We look for the biaxial strain in the (0001) plane that brings the minimum direct gap of Al3As2P (P3m1) to 1.93 eV, with a tolerance of 0.03 eV. Each run uses PBEsol in Quantum ESPRESSO. For this task, you pick your runs from -2.4, -1.2, 0, +1.2 and +2.4 % and from nothing else.

Run one uses −1.2 % and returns 2.17 eV.

That is too high, and one run does not show which way to go, so the second run uses −2.4 %. It gives 2.19 eV.

Wrong direction: the next run, at +1.2 %, lies on the other side and gives 1.92 eV.

The value is within the tolerance, and the search ends after three runs.

Exactly 1.93 eV corresponds to about +1.10 %, interpolated between the runs.